## Tuning the strain normal to the plane of GeSb2Te4 (R3m) by biaxial strain in the (0001) plane

This section reports on a search for the biaxial strain in the (0001) plane at which GeSb2Te4 (R3m) attains a strain normal to the plane of −1.787 %, with a tolerance of 0.200 %. All runs use rev-vdW-DF2 in VASP 6.6.1. Runs are possible at -2, -1, +1 and +2 % and at no other settings.

The initial run was made at −1 % and produced 0.871 %. Because a crystal that is stretched in a plane usually gets thinner across it, a value that is too high indicates which side of the range to pursue. The run at +2 % was chosen on that basis and yields −1.722 %. The result is within the tolerance, so no further runs are required.